### Finding the biaxial strain in the (001) plane that gives ZnGa2S4 (I-4) a chosen effective hole mass

Here the task is to find the biaxial strain in the (001) plane that brings the effective hole mass of ZnGa2S4 (I-4) to 0.468 mₑ, with a tolerance of 0.003 mₑ. The runs are done with PBE in SIESTA. The runs I have available cover -2, -1, 0, +1 and +2 % and nothing in between.

To start, I take −2 % and get 0.440 mₑ. My first run used a setting at one end of the range, and the value came out too low. That leaves settings on one side only, so I try 0 % next, which gives 0.469 mₑ. That meets the target 0.468 mₑ within the tolerance, and I stop.